### Locating the strain along [111] under uniaxial stress that yields a desired transverse strain for Ge (diamond)

At which strain along [111] under uniaxial stress does the transverse strain of Ge (diamond) reach -0.24 %, within 0.03 %? We answer this with PBE calculations in CP2K. Only the settings -1.6, -0.8, +0.8 and +1.6 % are admissible for the calculations.

At -1.6 %, the initial calculation yields 0.29 %. The value obtained so far is too high. It is known that a crystal that is stretched in one direction usually shrinks across it, so the search moves to +0.8 % and obtains -0.12 %. Drawing a straight line through the last two results points to about +1.50 %. The run at +1.6 %, closest to this, gives -0.23 %. This lies within the tolerance, and the search ends after three runs.

The table below summarizes every run in chronological order.

\begin{tabular}{lr}
\hline
strain (\%) & transverse strain (\%) \\
\hline
-1.6 & 0.29 \\
0.8 & -0.12 \\
1.6 & -0.23 \\
\hline
\end{tabular}